Using GPAW and PBEsol, we look for the share of Ga replaced by B at which the calculated mean nearest-neighbour distance of GaAs (zinc blende) equals 2.458 Å, allowing a deviation of 0.020 Å. The calculations in this exercise can only be run at the following settings: 0, 25, 50, 75 and 100 %.

As a starting point we take 25 %, and the result is 2.261 Å. The result falls short of the target. To find out which way to move, we need a second run, at 50 %, and this one gives 2.214 Å. This step took us the wrong way. On the other side, at 0 %, the calculation gives 2.464 Å. That is close enough to the target of 2.458 Å, and the search stops after three runs.